**The minimum direct gap of crystals of space group C2/c: a screening study**

Which of 9 crystals of space group C2/c has a minimum direct gap of 6.26 eV, within 0.20 eV? We calculate the minimum direct gap with PBE0@PBE in GPAW 26.7.0, one candidate at a time. All calculations start from structures previously relaxed with PBEsol. The mean atomic mass of each candidate is already known and is listed below.

<table>
<tr><th>candidate</th><th>mean atomic mass (u)</th></tr>
<tr><td>In2O3</td><td>55.5</td></tr>
<tr><td>LiNbO3</td><td>29.6</td></tr>
<tr><td>Ga2O3</td><td>37.5</td></tr>
<tr><td>LuTaO4</td><td>70.0</td></tr>
<tr><td>CsReN2F2</td><td>64.2</td></tr>
<tr><td>Al2O3</td><td>20.4</td></tr>
<tr><td>TaBiO4</td><td>75.7</td></tr>
<tr><td>MgGeO3</td><td>29.0</td></tr>
<tr><td>Hg2P3Cl</td><td>88.3</td></tr>
</table>

The choice is guided by earlier results for crystals of space group C2/c, in which a higher mean atomic mass mostly goes with a smaller minimum direct gap.

Starting with Al2O3, we obtain 7.21 eV.

Because the last result is too high, the next choice is LiNbO3, a crystal with a higher mean atomic mass (29.6 u). It gives 6.37 eV.

That is within the tolerance, so the search ends with this crystal.